MgCdSn2S4 (Cmmm): lattice parameter b against pressure

The task is to find the pressure for which the lattice parameter b of MgCdSn2S4 (Cmmm) equals 10.83 Å, allowing 0.02 Å. Runs are done with PBE in VASP 6.6.1. The available settings are 0, 2, 4, 6 and 8 GPa. No runs are possible between or beyond them.

At 0 GPa the result is 11.25 Å. The result is too high, and pressure usually shortens the lattice parameters. Moved to 4 GPa accordingly, which gives 11.01 Å.

The change was in the right direction but too small. Continued to 6 GPa, which gives 10.92 Å. Drawing a straight line through the last two points puts the target near 8.0 GPa. The closest setting on offer is 8 GPa. Result: 10.83 Å. Target reached: 8 GPa gives 10.83 Å. Search finished after four runs.

The runs, tabulated in the order they were performed:

```
pressure (GPa),b (Å)
0,11.25
4,11.01
6,10.92
8,10.83
```